**Target elastic constant C11: a search among crystals that contain magnesium**

Among 14 crystals that contain magnesium, we want one whose elastic constant C11 is 115 GPa, within 7 GPa. The elastic constant C11 is calculated for each candidate in turn, with PBEsol in VASP 6.6.1.

The formation energy for each candidate is already known from earlier calculations:

```
candidate                  formation energy (eV/atom)
MgPbP2 (I-42d)                                 -0.075
MgHg4Se5 (I-4m2)                               -0.395
MgZn2Te2Se (I-4m2)                             -0.588
MgNbPt2 (P4/mmm)                               -0.764
SrMg2Bi2 (P-3m1)                               -0.616
BaMgGe (half-Heusler)                          -0.356
CaMg2Sb2 (P-3m1)                               -0.720
MgAl4HgO8 (F-43m)                              -2.661
Mg3TeSe2 (I-4m2)                               -1.069
MgPb3 (Cu3Au type)                             -0.032
NaMgF3 (cubic perovskite)                      -3.219
MgZnSn (half-Heusler)                          -0.127
Ca2MgO3 (P-3m1)                                -2.917
Mg2Zn3SeS4 (I-4m2)                             -0.996
```

Within crystals that contain magnesium, the elastic constant C11 is mostly lower when the formation energy is higher, based on earlier results. We lean on that here. First up is MgAl4HgO8, with an elastic constant C11 of 248 GPa. Since the value is too high, we try Mg2Zn3SeS4, which has a higher formation energy of -0.996 eV/atom. Result: 110 GPa. The search is done, since this crystal is the match. Total: two runs.